The question was which of 10 crystals of space group Cm has a density of 4.8 g/cm³, within 0.5 g/cm³. The density had to be calculated with PBE+D3(BJ) in VASP for one candidate at a time. Each candidate's mean atomic mass, known in advance, is given below:

\begin{tabular}{lr}
\hline
candidate & mean atomic mass (u) \\
\hline
WC & 98 \\
BN & 12 \\
C3N & 13 \\
MoS2 & 53 \\
Hf5Se8S2 & 106 \\
NiPdIrWMo & 127 \\
B & 11 \\
WSe2 & 114 \\
C3O & 13 \\
Sn5Se8S2 & 86 \\
\hline
\end{tabular}

To choose the next candidate, I relied on earlier results for crystals of space group Cm: those with a higher mean atomic mass mostly show a higher density.

For NiPdIrWMo, the first candidate, the result was 14.8 g/cm³.

The result being too high, the next candidate was MoS2, which has a lower mean atomic mass (53 u). It gave 4.7 g/cm³.

This crystal is therefore the one sought, found after two runs.